Search among crystals of two elements for a set density

The aim is to find, among 11 crystals of two elements, one with a density of 6.4 g/cm³ to within 0.5 g/cm³. Each candidate is calculated in turn with PBE in VASP. The known mean atomic mass of all candidates is listed in the following table.

```
candidate	structure	mean atomic mass (u)
TiC3	I4/mmm	21
LaF2	CdI2 type	59
B5N	F-43m	11
Sb3Se2	P6/mmm	105
Dy3Hf	Cu3Au type	166
MgPd	CsCl type	65
Pt2Ru	F-43m	164
TiSe	P6/mmm	63
InH	Pmmn	58
RuW3	Cu3Au type	163
RhRe	P6/mmm	145
```

The choice is guided by earlier results for crystals of two elements: where the mean atomic mass is higher, the density is mostly higher as well. We begin with RuW3, which gives 17.2 g/cm³. The result exceeds the target. We move to a lower mean atomic mass and take LaF2 (59 u), which yields 4.8 g/cm³. The straight line through the last two results reaches the target at a mean atomic mass of about 72 u. Next is MgPd, whose mean atomic mass of 65 u is nearest, and the result is 6.7 g/cm³. This is within the tolerance, so this crystal is the one sought.